We look for the strain along [0001] under uniaxial stress at which Mg2TiGeO6 (R3) has a transverse strain of -0.13 %, within 0.03 %. The runs use MACE-MPA-0 in MACE 0.3.16. The search is limited to -1.6, -0.8, +0.8 and +1.6 %. Runs at other settings are not possible.

At -0.8 %, the first run gives 0.14 %. The current value is too high, and a crystal that is stretched in one direction usually shrinks across it. We therefore try +1.6 % and get -0.27 %. A straight line through the last two runs reaches the target near +0.78 %. The closest available setting is +0.8 %, which gives -0.14 %. This lies within the tolerance of the target. The search took three runs.